Matching a target density of states near the Fermi level within crystals that contain antimony

Among 13 crystals that contain antimony, I want one whose density of states near the Fermi level is 0.423 states/eV per atom, within 0.020 states/eV per atom. I run r2SCAN+rVV10 in VASP, one candidate after another. I relaxed all crystal structures with PBE+D3(BJ) before these calculations. The mean atomic mass of each candidate is already known:

<table>
<tr><th>candidate</th><th>mean atomic mass (u)</th></tr>
<tr><td>VSbAs2I2 (P-6m2)</td><td>96.1</td></tr>
<tr><td>GaCuSb2Se5 (P3m1)</td><td>85.7</td></tr>
<tr><td>Sb4As3I3 (C2/m)</td><td>109.3</td></tr>
<tr><td>TaMoSb2Cl2 (P-6m2)</td><td>98.6</td></tr>
<tr><td>InB3SbN3 (Pmm2)</td><td>38.9</td></tr>
<tr><td>TaBi2SbI2 (P-6m2)</td><td>162.4</td></tr>
<tr><td>TaSbAs2F2 (P-6m2)</td><td>81.8</td></tr>
<tr><td>CuSbSe2 (Immm)</td><td>85.8</td></tr>
<tr><td>VSbS4 (P-6m2)</td><td>50.2</td></tr>
<tr><td>Ga2Sb2Te5Se (Cm)</td><td>110.0</td></tr>
<tr><td>VSbTe4 (P-6m2)</td><td>113.9</td></tr>
<tr><td>GaAgSb2Se5 (P3m1)</td><td>90.7</td></tr>
<tr><td>GaSbBr (P-3m1)</td><td>90.5</td></tr>
</table>

For crystals that contain antimony, I know from earlier results that the density of states near the Fermi level is mostly higher when the mean atomic mass is higher. I pick candidates accordingly.

Starting with CuSbSe2: 0.153 states/eV per atom. That is below the target. Next is TaBi2SbI2, with a higher mean atomic mass of 162.4 u. Result: 0.630 states/eV per atom. The result is above the target, so the next pick has a lower mean atomic mass. That is VSbTe4, with 113.9 u, and it gives 0.416 states/eV per atom. This is the crystal I was looking for.